A search among crystals that contain carbon for a chosen mean nearest-neighbour distance

Among 8 crystals that contain carbon, I wanted to find one with a mean nearest-neighbour distance of 1.943 Å, allowing 0.030 Å. Rather than calculating all of them, I computed the mean nearest-neighbour distance with PBE in VASP for one candidate after another. The following table shows the mean atomic mass for each candidate, known in advance.

| candidate | mean atomic mass (u) |
|---|---|
| WC3O8 (C2) | 29.0 |
| CO2 (C222_1) | 14.7 |
| Si3Ge5C2 (Cm) | 47.1 |
| TiMo3CN3 (P3m1) | 48.7 |
| LiPb2C4 (Amm2) | 67.1 |
| Zr2Nb2MoC5 (R-3m) | 52.4 |
| Bi2SeC (Cm) | 127.2 |
| TiTa4NbC2N4 (P3m1) | 78.7 |

Earlier results for crystals that contain carbon show that those with a higher mean atomic mass mostly have a larger mean nearest-neighbour distance. I use this to guide the choice of the next candidate.

1. For Bi2SeC, the first candidate, I obtain 2.536 Å.
2. As the value is too high, I went on to TiTa4NbC2N4, whose mean atomic mass of 78.7 u is lower. The calculation gives 2.218 Å.
3. From the last two results, a linear estimate gives a mean atomic mass of about 36.8 u for the target. The candidate left with the closest mean atomic mass is WC3O8 (29.0 u), and it gives 1.443 Å.
4. On a linear estimate, the target corresponds to a mean atomic mass of about 61.1 u. Among the candidates not yet tried, LiPb2C4 is closest with 67.1 u. Its result is 1.845 Å.

In all, I made four runs in this search. On the evidence of those runs and of the rule by which candidates were chosen, the crystal I was seeking should have a mean atomic mass between 67.1 u and 78.7 u, but no candidate left untried lies in that interval. The closest value among my results was 1.845 Å, obtained for LiPb2C4.